# Progress report: biaxial strain in the (001) plane and the minimum direct gap of SiGe2SnO8 (C2/m)

For SiGe2SnO8 (C2/m), I want to know at which biaxial strain in the (001) plane the minimum direct gap equals 2.4 eV to within 0.1 eV. I run CP2K 2026.2 with LDA at a series of settings to find out. For this question I am limited to the settings -3, -1.5, 0, +1.5 and +3 %, and I cannot place runs between them.

At +3 % I get 1.6 eV. First run: extreme setting, value too low. Remaining settings lie on one side. Run at 0 % gives 2.0 eV. On a linear estimate through the last two runs, the target lies at about -3.0 %. I used -3 %, the nearest available, and obtained 2.6 eV. The linear estimate from the last two runs is about -2.0 %. At -1.5 %, the nearest setting I can use, the result is 2.3 eV. This result lies within the tolerance, and I ended the search at this point.